### Finding the biaxial strain in the (010) plane at which MgZnO2 (Cm) reaches a given minimum direct gap

Our task is to locate the biaxial strain in the (010) plane that brings the minimum direct gap of MgZnO2 (Cm) to 1.781 eV, within 0.001 eV, by means of PBEsol calculations in VASP. The search is restricted to the settings at which runs can be performed, namely -1, -0.5, 0, +0.5 and +1 %.

A first calculation at 0 % gives a value of 1.760 eV.

Because the value is too low and its dependence on the setting is not yet known, a second run follows at -1 %. It gives 1.785 eV.

Since the target is bracketed by the runs at -1 % and 0 %, the next run is at -0.5 %, between the two. It gives 1.782 eV.

This lies within the tolerance of the target, and the search ends here after three runs.

Interpolated between the runs, the setting for exactly 1.781 eV is about -0.477 %.